For HfB2 (P6/mmm), the minimum optical phonon frequency should be 444.40 cm⁻¹, within 1.00 cm⁻¹. Which strain along [0001] under uniaxial stress gives this? PBEsol calculations in VASP are used to find out. We can run the calculation at 0, +1, +2 and +3 % only.

The first run is at 0 %. It gives 451.34 cm⁻¹.

Run one used an end setting and came out too high. That leaves settings on one side only. Next is +1 %, which gives 444.31 cm⁻¹.

The result is close enough to 444.40 cm⁻¹. The search ends after two runs.